We determine, with SevenNet-0 calculations in SevenNet, the strain along [001] under uniaxial stress that brings the maximum zone-centre phonon frequency without LO shift of TiAlRu2 (P4/mmm) to 327.4 cm⁻¹ within 0.5 cm⁻¹. Calculations are available only at 0, +1, +2 and +3 %.

The search begins at 0 %, with a result of 333.8 cm⁻¹. Settings on only one side remain after the first run, at an extreme setting, returned a value that is too high. Running +1 % next gives 330.7 cm⁻¹. From a linear estimate through the last two points, the target lies at about +2.1 %. The run at the nearest available setting, +2 %, gives 327.5 cm⁻¹. The target value 327.4 cm⁻¹ is reached within the tolerance, which ends the search.